To identify which of 9 crystals that contain phosphorus has a density of 4.711 g/cm³ within 0.090 g/cm³, we compute the density of individual candidates sequentially with PET-MAD-S 1.6 in UPET.

The candidates and their known mean atomic mass are listed as follows.

```
candidate            mean atomic mass (u)
BaNaGa2InP4 (P-42m)                  59.8
Ca3Ag3AsP2 (P-62m)                   64.5
Al3Ga3Sb2As2P2 (Pm)                  62.1
Al3B5P4N4 (Cm)                       19.7
Al3Ga3Sb2As2P2 (Pc)                  62.1
In5SbAs3P (R3m)                      95.2
AlIn2SbP2 (Imm2)                     73.4
Pb4P (I4/mmm)                       172.0
Y4P2S3 (P-43m)                       57.1
```

The choice of the next candidate is informed by earlier results for crystals that contain phosphorus, in which the density tends to be higher where the mean atomic mass is higher.

We begin with Al3B5P4N4, for which the density comes out as 2.742 g/cm³. The value lies below the target. The next candidate, BaNaGa2InP4, has a higher mean atomic mass of 59.8 u and gives 3.721 g/cm³. A linear estimate places the target at a mean atomic mass of about 100.4 u. Among the candidates still available, In5SbAs3P (95.2 u) lies nearest and returns 5.436 g/cm³. The linear estimate based on the preceding two results gives a mean atomic mass of roughly 80.2 u. We therefore calculate AlIn2SbP2 (73.4 u), the closest remaining candidate, and obtain 4.559 g/cm³. Based on the results obtained so far and the rule guiding the search, the desired crystal would be expected to have a mean atomic mass between 73.4 u and 95.2 u. None of the remaining candidates falls within this interval, so the search concludes without a match after four runs. The closest result was that of AlIn2SbP2, at 4.559 g/cm³.